Here we have 15 crystals that contain barium, and we look for one with a band gap of 2.20 eV, within 0.10 eV. The band gap is calculated for one candidate at a time with PBE in CP2K.

Here is the formation energy for each candidate, as found in earlier calculations:

```
candidate   structure  formation energy (eV/atom)
BaAg4N2      I4_1/amd                       0.329
Ba2NbSbO6      P4/mmm                      -2.355
BaSrPt2AsP      P-3m1                      -1.006
Ba3Ti2SnO9       Cmmm                      -2.739
Ba3Y2S6        I4/mmm                      -2.116
BaAl2PbO6         R32                      -2.186
BaCaZr2O6      P4/mmm                      -3.212
BaTiAl2O6         R32                      -2.672
BaCaTi2O6        Pmm2                      -3.090
Ba2ScBiO6      P4/mmm                      -2.351
BaCaTi2O6        Imm2                      -3.089
Ba2MgF6         P-3m1                      -3.591
BaZrO3           Imma                      -3.284
K2Ba3Sr3          R3m                       0.102
Ba4Sb2O        I4/mmm                      -1.517
```

To choose well, we use what earlier results show for crystals that contain barium, namely that a higher formation energy mostly comes with a smaller band gap.

We begin with Ba4Sb2O, and the result is 0.63 eV.

We are below the target, which points to a lower formation energy. The next candidate is BaTiAl2O6, with a formation energy of -2.672 eV/atom, and it gives 1.60 eV.

A linear estimate based on the last two results points to a formation energy of about -3.386 eV/atom. We pick BaZrO3, whose formation energy of -3.284 eV/atom is nearest among the remaining crystals, and get 3.18 eV.

Following a straight line through the two latest results, we want a formation energy near -2.904 eV/atom. Ba3Ti2SnO9, with -2.739 eV/atom, is the closest one left. It gives 2.17 eV.

This is the one we were after, with the target of 2.20 eV met, and the search ends after four runs.